Finding the thickness of a film with (10-11) faces that gives LiNbO3 (R-3) a target ionisation energy

To find the thickness of a film with (10-11) faces at which LiNbO3 (R-3) has an ionisation energy of 7.583 eV (within 0.020 eV), I ran a series of vdW-DF2 calculations in SIESTA 5.4.2. Structural relaxation was carried out separately, with PBE, prior to these calculations. Runs are possible at 4.3, 8.7, 13 and 17.3 Å and at no other settings.

At 13 Å, the calculation gives 7.665 eV. That is too high, and a single run does not show which way to go, so the next run was at 4.3 Å. It gave 7.346 eV. The next setting, 8.7 Å, lies between 4.3 Å and 13 Å, whose results bracket the target. It gave 7.583 eV. That is close enough to the target of 7.583 eV, and the search concludes after three runs.